## Finding the biaxial strain in the (110) plane at which CdGeP2 (I-42d) reaches a given median optical transition energy

Search for the biaxial strain in the (110) plane that brings the median optical transition energy of CdGeP2 (I-42d) to 3.36 eV, within 0.01 eV, using PBEsol calculations in GPAW. Possible settings for the runs: 0, +0.8, +1.6 and +2.4 % only.

Began at +2.4 % and got 3.28 eV. A value below the target at the end of the range leaves only one direction open. The run with +0.8 % comes next and gives 3.44 eV. A straight line through the last two runs reaches the target at about +1.60 %. Nearest available setting is +1.6 %, which gives 3.37 eV. That meets the target of 3.36 eV within tolerance. No further runs needed.

The table below gives every run, in the order carried out.

| strain (%) | median optical transition energy (eV) |
|---|---|
| 2.4 | 3.28 |
| 0.8 | 3.44 |
| 1.6 | 3.37 |